This search covers 10 crystals of space group P3m1. The target is an elastic constant C44 of 19.6 GPa, within 2.0 GPa. We run MACE-MPA-0 in MACE for one candidate at a time. We already know the mean nearest-neighbour distance of every candidate from earlier calculations:

| candidate | mean nearest-neighbour distance (Å) |
|---|---|
| GaAlP2 | 2.38 |
| Al2GaSbP2 | 2.42 |
| Ge5Pb | 2.52 |
| HfNbN | 2.21 |
| Al3In2BN6 | 1.85 |
| Ni2CuSn | 2.55 |
| Cd8TeSe3S4 | 2.63 |
| WMo7N8 | 2.17 |
| CaCd2SbP | 2.83 |
| CoCuRu | 2.53 |

We use a trend from earlier results. In crystals of space group P3m1, a larger mean nearest-neighbour distance usually comes with a lower elastic constant C44.

First we calculate Al3In2BN6. Its elastic constant C44 is 44.3 GPa. The result is too high, so we go to a larger mean nearest-neighbour distance. The next candidate is WMo7N8 (mean nearest-neighbour distance 2.17 Å). We get 198.9 GPa. Against the rule of thumb, WMo7N8 moves us away from the target. The mean nearest-neighbour distance is clearly not all that counts. The search continues. To bring the result down, a crystal with a larger mean nearest-neighbour distance is chosen, namely CaCd2SbP at 2.83 Å, and it yields 20.5 GPa. The result for CaCd2SbP is 20.5 GPa. This is within the tolerance, so the search ends after three runs.